Which of 14 crystals that contain tin has an effective electron mass of 1.08 mₑ, within 0.06 mₑ? To find out, the effective electron mass is calculated with optB88-vdW in SIESTA for one candidate at a time. The crystal structures had been relaxed beforehand with r2SCAN. As a starting point, the band gap of each candidate is taken from earlier calculations and shown in the table.

```
candidate,band gap (eV)
TiSiSn2O8 (P3m1),2.9
Ba2ZrSnO6 (P4/mmm),2.1
KLaSn2O6 (I-42m),1.5
Si2GeSnO8 (P3),3.6
ZrSnPb2O6 (P4mm),2.3
Sr2ZrSnO6 (P4/mmm),2.5
Si2GeSn3O12 (P2),2.5
CdSi2SnO6 (C2/c),3.0
HfSnO3 (cubic perovskite),1.9
NaFeSn2O6 (C2/c),0.5
ZnCdSnO4 (Pmma),0.4
SnSiO4 (P2),2.7
TiSi2SnO8 (P3m1),3.4
HfSn3O8 (P-42m),1.8
```

In the search that follows, one guide is the trend seen earlier for crystals that contain tin: where the band gap is larger, the effective electron mass is mostly larger as well.

We begin with ZnCdSnO4, which gives 0.15 mₑ.

With the last value too low, HfSnO3 is taken next, as its band gap (1.9 eV) is larger. The calculation yields 0.26 mₑ.

Below the target as it is, this result calls for a crystal with a larger band gap. The choice falls on TiSi2SnO8, with 3.4 eV, which gives 1.09 mₑ.

That matches the target of 1.08 mₑ within the tolerance, so this is the crystal that was looked for.